## Screening of crystals of space group P2 for a target maximum zone-centre phonon frequency without LO shift

This section describes a search among 12 crystals of space group P2 for a maximum zone-centre phonon frequency without LO shift of 365 cm⁻¹ (tolerance 20 cm⁻¹). Candidates were calculated sequentially with PET-OMat-S in UPET 0.3.1.

The volume per atom of each candidate, as known from earlier calculations, is listed in the table below.

| candidate | volume per atom (Å³) |
|---|---|
| HfMn3Fe3Ge6 | 13.95 |
| MgZnCr2O8 | 10.40 |
| MgCuMo2O8 | 11.16 |
| Hg6TeSe3S2 | 28.60 |
| Si4GeSn3 | 26.19 |
| ZnCdW2O8 | 12.44 |
| Na6WGeO8 | 12.37 |
| Sr2Al5Ga3 | 21.99 |
| MgZnW2O8 | 11.51 |
| MgZnMo2O8 | 11.29 |
| MgCdMo2O8 | 12.14 |
| HfTi2SnO8 | 13.02 |

For crystals of space group P2, earlier calculations indicate that the maximum zone-centre phonon frequency without LO shift is mostly lower where the volume per atom is larger. This relation informed the order in which candidates were examined.

1. For Na6WGeO8, taken first, the result is 750 cm⁻¹.
2. The value lies above the target. The next candidate, Sr2Al5Ga3, has a larger volume per atom of 21.99 Å³ and yields 352 cm⁻¹.

The search thus ends with this crystal, whose value agrees with the target of 365 cm⁻¹ within the tolerance.